## Selecting among crystals that contain iron by mean nearest-neighbour distance

Target: a mean nearest-neighbour distance of 2.5422 Å, within 0.0200 Å. Candidates: 12 crystals that contain iron. Method: PET-OMat-S in UPET 0.3.1, one crystal per run.

Each candidate's mean atomic mass is known beforehand and appears in the table below.

```json
[
  {"candidate": "MnFe3CoNi3", "structure": "P-4m2", "mean atomic mass (u)": 57},
  {"candidate": "VFeCoSi", "structure": "F-43m", "mean atomic mass (u)": 48},
  {"candidate": "CdFe3Sn", "structure": "R3m", "mean atomic mass (u)": 80},
  {"candidate": "FeCoPd2", "structure": "P2/m", "mean atomic mass (u)": 82},
  {"candidate": "Fe2NiB", "structure": "Pnma", "mean atomic mass (u)": 45},
  {"candidate": "Fe2As", "structure": "P-62m", "mean atomic mass (u)": 62},
  {"candidate": "CrFePt2", "structure": "P4/mmm", "mean atomic mass (u)": 125},
  {"candidate": "Fe5CoPd3Rh", "structure": "P4mm", "mean atomic mass (u)": 76},
  {"candidate": "VFeO4", "structure": "Cmcm", "mean atomic mass (u)": 28},
  {"candidate": "NbFe2", "structure": "P6_3/mmc", "mean atomic mass (u)": 68},
  {"candidate": "La2FeO4", "structure": "I4/mmm", "mean atomic mass (u)": 57},
  {"candidate": "Fe2CoPd2", "structure": "I4mm", "mean atomic mass (u)": 77}
]
```

Earlier results for crystals that contain iron show that those with a higher mean atomic mass mostly have a larger mean nearest-neighbour distance. We use this to guide the choice of the next candidate.

First up is Fe2NiB, with a calculated mean nearest-neighbour distance of 2.0553 Å. Since the value is too low, the next choice is FeCoPd2, whose mean atomic mass of 82 u is higher. It yields 2.6630 Å. The last two results, joined by a straight line, indicate a mean atomic mass of about 75 u. The next candidate is therefore Fe5CoPd3Rh, whose mean atomic mass of 76 u is closest, and the calculation gives 2.5979 Å. A straight line through the last two results suggests a mean atomic mass near 71 u. NbFe2, at 68 u, is the nearest remaining candidate and yields 2.5169 Å. Result of the search: no match. The values computed so far, read against the search rule, place the required mean atomic mass between 68 u and 76 u. None of the candidates we have not yet tried lies in that range. The value for NbFe2, 2.5169 Å, was the closest.